The aim was to identify, among 10 crystals that contain zirconium, a crystal whose band gap is 3.128 eV to within 0.100 eV, with each candidate calculated in turn by PBEsol in VASP. All calculations were carried out on structures that had been relaxed beforehand using PBE. For every candidate, the mean atomic mass was available beforehand and is given below.

| candidate | structure | mean atomic mass (u) |
|---|---|---|
| ZrNbPb2O6 | R3m | 69 |
| BaCaZr2O6 | P4/mmm | 46 |
| ZrHfO4 | P2_1/c | 56 |
| Ba3Zr2O7 | I4/mmm | 59 |
| KZr2BiO6 | C2/m | 53 |
| ZrGeTe | P4/nmm | 97 |
| Zr6NiTe2 | P-62m | 96 |
| SrCaZr2O6 | P4/mmm | 41 |
| ZrTi2Nb2N5 | R3m | 44 |
| ZrHfC2 | P-6m2 | 73 |

For crystals that contain zirconium, earlier results indicate that the band gap is mostly smaller where the mean atomic mass is higher. We use this to guide the choice.

We began with Zr6NiTe2, whose band gap comes out as 0.000 eV.

With the result below the target, we turned to Ba3Zr2O7, whose mean atomic mass of 59 u is lower, and found 3.061 eV.

As this value agrees with 3.128 eV within the tolerance, this is the crystal sought, and the search ends here.